Searching crystals that contain tin for a given transverse speed of sound

Aim: among 13 crystals that contain tin, find one with a transverse speed of sound of 3.27 km/s, within 0.07 km/s. Candidates are calculated one by one with PET-OMat-S in UPET.

Earlier calculations give the mean nearest-neighbour distance of each candidate, as listed below.

\begin{tabular}{lrr}
\hline
candidate & structure & mean nearest-neighbour distance (Å) \\
\hline
CuAu3Sn4 & P-3m1 & 2.7611 \\
Si4Ge5Sn2C & P3m1 & 2.3440 \\
Ge2Sn3 & P4/mbm & 3.0332 \\
Si4Ge4SnPbC2 & Cm & 2.2410 \\
CsSnCl3 & cubic perovskite & 3.0511 \\
Ta4V6SiSn & P-3m1 & 2.6125 \\
Ni2CuAg3Sn2 & Amm2 & 2.7415 \\
SiGeSn3 & Pm & 2.6256 \\
Na2WSnO6 & R-3 & 2.0434 \\
GeSnPb & Imm2 & 2.7575 \\
Si5Sn2 & R3m & 2.4384 \\
RbSnBr3 & cubic perovskite & 3.1817 \\
CoNiSn8 & C222 & 2.7098 \\
\hline
\end{tabular}

Among crystals that contain tin, a larger mean nearest-neighbour distance has mostly gone with a lower transverse speed of sound in earlier results. The search uses this as a guide, within crystals that contain tin.

For CsSnCl3, the first candidate, the transverse speed of sound is 1.67 km/s. The result falls short. Choosing a smaller mean nearest-neighbour distance leads to Si4Ge4SnPbC2 (2.2410 Å), which gives 2.72 km/s. Since the value is too low, Na2WSnO6 is chosen for its smaller mean nearest-neighbour distance of 2.0434 Å. Its result is 3.24 km/s. Having found the crystal that meets the target, the search stops after three runs.